# Screening effective electron masses of crystals of three elements

Search among 10 crystals of three elements for one with an effective electron mass of 0.200 mₑ, with a tolerance of 0.020 mₑ. The effective electron mass of each candidate is calculated in turn, with PBEsol in VASP 6.6.1.

Band gaps for each candidate, from earlier calculations:

```
candidate     structure  band gap (eV)
Ca2NCl             R-3m            2.2
NaBiTe2        I4_1/amd            0.4
ZnSnO2               Cm            1.2
GeSn3O8              P2            1.2
AlSbO4           P3_121            2.6
Li5PO             F-43m            0.7
Al2GaF9           P-3m1            6.2
Zn5Te4Se          I-4m2            1.1
HfGaAu     half-Heusler            0.6
Sr3SeO2          I4/mmm            2.1
```

Within crystals of three elements, earlier results mostly pair a larger band gap with a larger effective electron mass. The selection follows this.

For NaBiTe2, the first candidate, the calculated effective electron mass is 0.060 mₑ. Too low. Next is ZnSnO2, which has a larger band gap (1.2 eV), giving 0.204 mₑ. This is the crystal we were looking for, so the search stops here.